Calculations with LDA in FLEUR were used to find which of 11 crystals of four elements has an effective electron mass of 0.324 mₑ, within 0.020 mₑ. We calculated one candidate at a time. Before these calculations, the structures were relaxed with PBE, which is a different method.

For each candidate, the minimum direct gap has been calculated previously. The values are collected below.

\begin{tabular}{lrr}
\hline
candidate & structure & minimum direct gap (eV) \\
\hline
K6IBrO2 & P4/mmm & 0.8 \\
Al4SbAsP2 & Pmm2 & 0.7 \\
Na6IBrO2 & P4/mmm & 1.8 \\
ScAl2BiO6 & R3 & 3.0 \\
MgZnPbS3 & Imm2 & 1.6 \\
LaScAl2O6 & Imm2 & 3.6 \\
KLaTeS & R3m & 2.1 \\
LaZnPO & P4/nmm & 0.5 \\
KScTeS & R3m & 1.2 \\
BaZrAl2O6 & P4/mmm & 2.1 \\
SnPb2Te2Se & P-3m1 & 0.4 \\
\hline
\end{tabular}

Earlier results for crystals of four elements show that those with a larger minimum direct gap mostly have a larger effective electron mass. This trend guides the choice of candidates.

The first candidate was Al4SbAsP2, with an effective electron mass of 0.275 mₑ.

The last result fell short of the target. We therefore moved to a larger minimum direct gap and calculated K6IBrO2 (0.8 eV), obtaining 0.311 mₑ.

It is therefore the crystal that was looked for. The search required two runs.